This search concerns Cs2Tl2Br3Cl3 (Fmm2). We want the strain along [010] under uniaxial stress at which its volume per atom is 39.052 Å³, within 0.040 Å³. All runs use MACE-MPA-0 in MACE 0.3.16. Pick the setting from this list: -1.6, -0.8, 0, +0.8 and +1.6 %. Other values cannot be run.

We start at 0 %. The result is 39.461 Å³.

The current value is too high. Because stretching a crystal usually gives it more volume, the next setting is -1.6 %. This run gives 39.069 Å³. This lies within the tolerance. The search took two runs.